This search looks among 12 indium-doped crystals for a substitution energy of 0.52 eV within 0.10 eV. Candidates are taken one by one, and each is calculated with r2SCAN in GPAW 26.7.0. The table below gives the change in volume per atom for each candidate, taken from earlier calculations.

| candidate | crystal structure | defect | change in volume (%) |
|---|---|---|---|
| Ge2SnTe3 | Cm | In-doped, cell of 24 atoms | −1.2 |
| V2AlC | P6_3/mmc | In-doped, cell of 32 atoms | 1.5 |
| HfGeSn2O8 | Immm | In-doped, cell of 24 atoms | 1.5 |
| AlGeP | P3m1 | In-doped, cell of 24 atoms | 1.9 |
| MgZn2O3 | R3 | In-doped, cell of 24 atoms | 3.7 |
| ZrSiC2 | R3m | In-doped, cell of 28 atoms | 2.9 |
| Ti3Al | P6_3/mmc | In-doped, cell of 24 atoms | 1.4 |
| CaSi2 | R-3m | In-doped, cell of 24 atoms | 3.0 |
| PtSnSe4 | Imma | In-doped, cell of 24 atoms | 1.5 |
| Ge4SnC | P3m1 | In-doped, cell of 24 atoms | −0.7 |
| Ge2SiN4 | spinel | In-doped, cell of 28 atoms | 3.1 |
| HfZn2 | cubic Laves | In-doped, cell of 24 atoms | 2.1 |

We can use a trend from earlier results for indium-doped crystals: those with a larger change in volume per atom mostly show a higher substitution energy.

Starting with In-doped HfGeSn2O8, we obtain 2.43 eV. Since the result is above the target, the next candidate should have a smaller change in volume per atom. We choose In-doped Ge2SnTe3 (−1.2 %), which gives −0.09 eV. A linear estimate from the last two results places the target near a change in volume per atom of −0.5 %. The nearest remaining candidate is In-doped Ge4SnC (−0.7 %), which yields −0.17 eV. The result for In-doped Ge4SnC moved away from the target, against the rule of thumb, so the change in volume per atom is not the only factor. We continue the search. Since the result is below the target, the next candidate should have a larger change in volume per atom. We choose In-doped Ti3Al (1.4 %), which gives 0.51 eV. This matches the target of 0.52 eV within the tolerance, so this crystal is the one we were looking for, found after four runs.